Biaxial strain in the (010) plane as a handle on the density of Mg2GaAgSe4 (Pmn2_1)

Using r2SCAN+D4 in VASP 6.6.1, we vary the biaxial strain in the (010) plane for Mg2GaAgSe4 (Pmn2_1) until its density comes to 4.31 g/cm³, within 0.01 g/cm³. The set of possible settings is limited to 0, +1.2, +2.4 and +3.6 %.

At 0 %, the first result is 4.45 g/cm³.

Because stretching a crystal usually lowers its density, a value that is too high calls for +2.4 % next. This run gives 4.35 g/cm³.

From the last two runs, a linear estimate places the target at about +3.4 %. At +3.6 %, the nearest available setting, we obtain 4.31 g/cm³.

This is within the tolerance, so the search ends here.